For CsO (Immm), we search for the pressure that gives a minimum direct gap of 3.284 eV, within 0.020 eV. Each run uses HSE06@PBE in GPAW. We take the structures from an earlier relaxation with PBE. We pick the answer from 0, 1, 2 and 4 GPa, because those are the only settings we can run.

We start at 2 GPa and get 3.467 eV.

This is too high, and one run does not show which way to go, so we try 0 GPa next. It gives 3.292 eV. That is within the tolerance, so no further runs are needed.